Among 16 crystals of space group P6_3/mmc, a crystal with a volume per atom of 28.881 Å³ within 0.700 Å³ is sought. The candidates are calculated one after another with PET-OMat-S in UPET 0.3.1.

The table below lists the known mean atomic mass of each candidate.

```
candidate  mean atomic mass (u)
CsMgCl3                      53
PdSb                        114
VN                           32
CoPd3                        95
ScAuO2                       68
SmCrGe3                      84
ScAgO2                       46
Ti3SiC2                      33
TiC                          30
V3Si                         45
FeRu3                        90
La2Ge                       117
AlCuS2                       39
LiIn3                        88
Ti4AlN3                      33
Hf2ZnC                      109
```

The choice of candidates was guided by earlier results for crystals of space group P6_3/mmc, according to which those with a higher mean atomic mass mostly show a larger volume per atom.

1. The first crystal examined is TiC, and its volume per atom is 12.171 Å³.
2. The value is too low, and PdSb, having a higher mean atomic mass of 114 u, is therefore examined. It gives 25.169 Å³.
3. To raise the result, a crystal with a higher mean atomic mass is selected: La2Ge (117 u). Its calculation yields 28.402 Å³.

This crystal meets the target within the tolerance and is thus the one being looked for.